**Finding the share of Mo replaced by W that gives TaMo3CN3 (P3m1) the wanted lattice parameter c**

We want the share of Mo replaced by W at which TaMo3CN3 (P3m1) has a lattice parameter c of 11.731 Å, within 0.010 Å. The calculations for this are done with PET-OMat-S in UPET. The available settings are 0, 33.3, 66.7 and 100 %, and runs can only be done at these values.

The calculation at 0 % comes first and gives 11.511 Å.

Here is what we know so far: the first run used the end of the range, and its value is too low. The remaining settings all lie on one side of it. Trying 33.3 % next, we get 11.588 Å.

If we draw a straight line through the last two results, it hits the target at about 95 %. We run the nearest available setting, 100 %, and get 11.731 Å.

This result is within the tolerance, and we are done after three runs.